Using LDA in VASP, we will search for the biaxial strain in the (010) plane at which the volume per atom of Si5GeN8 (Pm) comes to 10.61 Å³, allowing a deviation of 0.02 Å³. Before you choose, check which settings are available. The calculations exist only for -2.4, -1.6, -0.8 and 0 %.

Our first try is at -0.8 %, and it gives 10.48 Å³. So far the value is too low. Since stretching a crystal usually gives it more volume, the next setting should lie on the side this points to, so we try 0 %. It gives 10.61 Å³. Since this lies within the tolerance, no further runs are needed.